## Search over thickness of a film with (100) faces for a target mean nearest-neighbour distance in TiVO4 (Pmn2_1)

The question was at which thickness of a film with (100) faces the mean nearest-neighbour distance of TiVO4 (Pmn2_1) reaches 1.7805 Å, within 0.0010 Å. We answered it with PBE calculations in the unnamed code. The possible settings were 4.4, 5.8, 7.3 and 8.7 Å, and runs were restricted to these.

The first run, at 4.4 Å, gave 1.7660 Å. After the first run at the end of the range gave too low a value, the only settings left were on one side of it. We ran 5.8 Å next. The result was 1.7731 Å.

The last step went the right way but not far enough, so the next run was at 7.3 Å, further on. It gave 1.7806 Å. This was close enough to 1.7805 Å, which ended the search after three runs.